Runs with PET-MAD-S 1.6 in UPET 0.3.1 determine at which biaxial strain in the (010) plane the density of HfAlGaMoO8 (Cm) comes to 5.71 g/cm³, within 0.02 g/cm³. Results can be obtained for -2.4, -1.2, 0, +1.2 and +2.4 %, but not for intermediate or other settings.

At 0 %, the first run yields 5.63 g/cm³. Because stretching a crystal usually lowers its density, a value that is too low points to the next setting, -2.4 %. It gives 5.81 g/cm³. A straight line through the two latest results meets the target near -1.1 %, so -1.2 % is run next. It gives 5.72 g/cm³. This satisfies the target within tolerance, and the search ends.

All runs so far, in chronological order:

| strain (%) | density (g/cm³) |
|---|---|
| 0 | 5.63 |
| -2.4 | 5.81 |
| -1.2 | 5.72 |